Sought among 10 crystals of three elements: a minimum direct gap of 3.3 eV, within 0.1 eV. Candidates are calculated one at a time with revTPSS in VASP 6.6.1. Prior structure relaxation: r2SCAN+D3(BJ).

Candidates and their known mean atomic mass:

<table>
<tr><th>candidate</th><th>mean atomic mass (u)</th></tr>
<tr><td>Sb2Te2S (Cm)</td><td>106.16</td></tr>
<tr><td>MoSeS (P-3m1)</td><td>68.99</td></tr>
<tr><td>InB5N6 (P-62m)</td><td>21.08</td></tr>
<tr><td>Zr2Se3S (Cm)</td><td>75.24</td></tr>
<tr><td>ZrSn3Se8 (P-3m1)</td><td>89.93</td></tr>
<tr><td>Ga3InTe4 (P3m1)</td><td>104.30</td></tr>
<tr><td>Pt4SeS7 (P3m1)</td><td>90.31</td></tr>
<tr><td>MgSn3O4 (Pmm2)</td><td>55.55</td></tr>
<tr><td>Ga2TeSe (P6_3mc)</td><td>86.50</td></tr>
<tr><td>ZrSn3S8 (C2/m)</td><td>58.65</td></tr>
</table>

Among crystals of three elements, those with a higher mean atomic mass have mostly had a smaller minimum direct gap in earlier results, which guides the search. Starting with MoSeS: minimum direct gap 0.8 eV. Below the target, so a lower mean atomic mass is tried next. MgSn3O4, at 55.55 u, gives 1.9 eV. Since the target is undershot, the next candidate is InB5N6, whose mean atomic mass is lower at 21.08 u, and it returns 3.3 eV. Close enough to 3.3 eV, so this is the crystal sought.